### Screening crystals of space group Cm by band gap

The target is a band gap of 2.068 eV, with a tolerance of 0.060 eV. We compute candidates from 9 crystals of space group Cm one after the other, using OFR2 in VASP 6.6.1. Earlier calculations give the mean nearest-neighbour distance for every candidate, as the following table shows.

| candidate | mean nearest-neighbour distance (Å) |
|---|---|
| Cd4SeS3 | 2.54 |
| Cd4TeSeS2 | 2.59 |
| Al2GaCd3As3Se3 | 2.48 |
| MgCdS2 | 2.45 |
| MgCdTe2 | 2.78 |
| YScC3N6 | 1.42 |
| Cd4Te2SeS | 2.63 |
| Cd4Te3Se | 2.73 |
| MgCdTeS | 2.55 |

Among crystals of space group Cm, a larger mean nearest-neighbour distance has mostly gone together with a smaller band gap in earlier results, and the search makes use of this. The search opens with Cd4SeS3. Its band gap is 1.073 eV. The result lies below the target. We move to a smaller mean nearest-neighbour distance and choose YScC3N6 (1.42 Å), which yields 2.075 eV. With its value inside the tolerance around the target of 2.068 eV, this crystal completes the search after two runs.